# Screening crystals that contain cadmium by transverse speed of sound

Out of 10 crystals that contain cadmium, we want one whose transverse speed of sound comes to 1.825 km/s, with a tolerance of 0.050 km/s. The transverse speed of sound is computed with PBEsol in VASP 6.6.1, one candidate after another.

We already know the mean atomic mass of all candidates. Here it is:

| candidate | structure | mean atomic mass (u) |
|---|---|---|
| ZrCdO3 | R-3 | 50.3 |
| MgCd3Se3S | R3m | 78.8 |
| Be3CdSeS3 | R3m | 39.3 |
| ZnCdTe2 | P-4m2 | 108.2 |
| CdGeO3 | R-3 | 46.6 |
| Cs2Cd2I3Br3 | R-3m | 111.1 |
| CdAu | Pmma | 154.7 |
| Cd2HgSeS2 | P3m1 | 94.8 |
| CdPb2SeS2 | P-3m1 | 111.7 |
| MgZnCd2Te4 | P3m1 | 103.1 |

Among crystals that contain cadmium, a higher mean atomic mass mostly goes with a lower transverse speed of sound, according to earlier results. That helps us decide which candidate to try. First we calculate CdGeO3 and get 2.853 km/s. We are above the target. The next crystal, ZnCdTe2, has a higher mean atomic mass (108.2 u) and gives 1.764 km/s. The last two results give a linear estimate of about 104.7 u for the mean atomic mass. Of the crystals still left, MgZnCd2Te4 is closest at 103.1 u. Its result is 1.643 km/s. The result for MgZnCd2Te4 breaks the rule of thumb, a reminder that the mean atomic mass is not the only factor. The search continues. Since the result is too low, the next candidate should have a lower mean atomic mass. We take MgCd3Se3S (78.8 u) and get 1.791 km/s. This is the one we were looking for, found after four runs.